Sn2Pb2I7Br (single layer): minimum direct gap controlled by biaxial strain in its plane

Which biaxial strain in its plane gives Sn2Pb2I7Br (single layer) a minimum direct gap of 2.743 eV, to within 0.010 eV? r2SCAN runs in GPAW settle this. Only the settings 0, +1, +2 and +4 % are available for runs.

The first run, at +4 %, gives 2.612 eV. An extreme setting was tried first, and its value is too low. The search therefore moves to the remaining side, starting with +2 %, which yields 2.740 eV. That is within the tolerance. The search stops here, after two runs.